# Setting the transverse strain of ZnS (zinc blende) by varying the strain along [001] under uniaxial stress

We search for the strain along [001] under uniaxial stress that sets the transverse strain of ZnS (zinc blende) to −0.4 % within 0.1 %. Each run uses r2SCAN in the unnamed code. Calculations are available only at -2, -1, +1 and +2 %.

At −2 %, the first calculation yields 0.8 %. The current result is too high. It is known that a crystal that is stretched in one direction usually shrinks across it. This points to −1 %, which yields 0.4 %. The last two runs define a straight line. This line meets the target at about +1.0 %. We use +1 %, the nearest available setting, and obtain −0.4 %. It matches −0.4 % within the tolerance. The search ends after three runs.